Step by step: choosing the strain along [1-100] under uniaxial stress for a wanted density in NbN (WC type)

For NbN (WC type), we looked for the strain along [1-100] under uniaxial stress at which the density was 8.00 g/cm³, give or take 0.01 g/cm³. We ran PET-MAD-S 1.6 in UPET 0.3.1 at one setting after another. We could only run calculations at 0, +1, +2 and +3 %, so we limited the search to these settings.

We began with a run at +3 %, which gave 7.96 g/cm³. We were too low at this stage. Since stretching a crystal usually lowers its density, we moved to +1 %, on the side that should correct this. That run gave 8.05 g/cm³.

The last two runs defined a straight line, which met the target at about +2.1 %. We chose +2 % as the nearest setting, and it gave 8.00 g/cm³. This met the target of 8.00 g/cm³ within the tolerance, so we stopped.